Calculations with PBE in VASP were used to find the strain along [11-20] under uniaxial stress at which InMo3Se3 (P6_3/m) attains a volume per atom of 22.866 Å³, within 0.030 Å³. Calculations can be performed only at the following settings: -3, -1.5, 0, +1.5 and +3 %.

The first run, at 0 %, gave 23.138 Å³. The result up to this point was too high. This, together with the fact that stretching a crystal usually gives it more volume, led to −1.5 % being calculated next, and 22.986 Å³ was obtained. A linear estimate from the last two runs places the target near −2.7 %. The run was made at −3 %, the closest setting available, and gave 22.848 Å³. With this, the target was reached to within the tolerance after three runs in total.